We searched among 11 films with (10-10) faces for one with an ionisation energy of 5.57 eV, within 0.10 eV, calculating the ionisation energy with HSE06@PBE in GPAW for one candidate at a time. The geometries underlying these results were relaxed with LDA in a preceding step.

For each candidate, the band gap obtained in earlier calculations is given in the table below.

```
candidate         crystal structure                     film  band gap (eV)
InP(10-10)                 wurtzite                    7.1 Å          1.931
Al2GaInO6(10-10)              P-3m1                   10.9 Å          3.376
B6AsP2N3(10-10)                P31m                   13.0 Å          0.679
MgS(10-10)                   P6_3mc                    3.4 Å          4.610
GaAs(10-10)                       –  10 Å, As at the surface          1.692
ZnS(10-10)                   P6_3mc                   10.8 Å          2.239
Cs2ZrF6(10-10)                P-3m1                   10.7 Å          8.494
SiGe3(10-10)                 P6_3mc         13.6 Å, H-capped          1.322
AlP(10-10)                 wurtzite                    6.6 Å          2.589
SiC(10-10)                 wurtzite          8.0 Å, H-capped          3.947
AlAs(10-10)                       –  14 Å, As at the surface          2.145
```

The choice of candidates was guided by earlier results for films with (10-10) faces, in which a larger band gap mostly goes together with a higher ionisation energy.

The first candidate, Cs2ZrF6(10-10), gives an ionisation energy of 9.03 eV.

As the value lies above the target, the search continued with AlP(10-10), which has a smaller band gap of 2.589 eV and gives 6.22 eV.

A straight line through the last two results puts the target at a band gap of about 1.223 eV. Of those left, SiGe3(10-10) comes nearest (1.322 eV), and it gives 4.68 eV.

Going by a linear estimate through the last two results, the target lies at a band gap near 2.054 eV. Among the remaining crystals, AlAs(10-10) is closest with 2.145 eV, and it gives 5.72 eV.

A straight line through the last two results puts the target at a band gap of about 2.026 eV. Of the candidates left, InP(10-10) comes nearest, with 1.931 eV. It gives 5.52 eV.

The crystal thus meets the target of 5.57 eV within the tolerance and is the one the search was aimed at.